Target: a change in volume per atom of -2.2 % within 0.2 %, among 10 point defects in crystals that contain selenium. Each candidate is calculated in turn with PBEsol in the unnamed code. Below are the distances to the site's neighbours of all candidates, as calculated earlier.

| candidate | crystal structure | defect | mean distance to neighbours (Å) |
|---|---|---|---|
| SrAgBiSe3 | P2_1/m | Sb-doped, cell of 24 atoms | 2.889 |
| Zn2CdHgTe2Se2 | Pm | 25% Sb | 2.945 |
| PdSe2 | Pa-3 | Ni-doped, cell of 24 atoms | 2.440 |
| In3AgP2Se2 | P-4m2 | Te-doped, cell of 32 atoms | 2.859 |
| Cd10Se9S | Cm | I-doped, cell of 40 atoms | 2.972 |
| GaCuHg2Se4 | I-42m | Na-doped, cell of 32 atoms | 2.720 |
| Ag2HgSnSe2S2 | C2 | Br-doped, cell of 32 atoms | 2.870 |
| Cd4TeSe2S | Pm | P-doped, cell of 32 atoms | 2.493 |
| CuAgHgSiSe4 | I-4 | Zn-doped, cell of 32 atoms | 2.529 |
| Cd4SeS3 | R-3m | As-doped, cell of 32 atoms | 2.741 |

The search is guided by earlier results for point defects in crystals that contain selenium: where the distance to the site's neighbours is larger, the change in volume per atom is mostly larger as well.

For Te-doped In3AgP2Se2, the first candidate, change in volume per atom is 2.9 %. Above the target, so a smaller distance to the site's neighbours is tried next. Ni-doped PdSe2, at 2.440 Å, gives -2.1 %. This crystal is the one looked for, and the search ends here.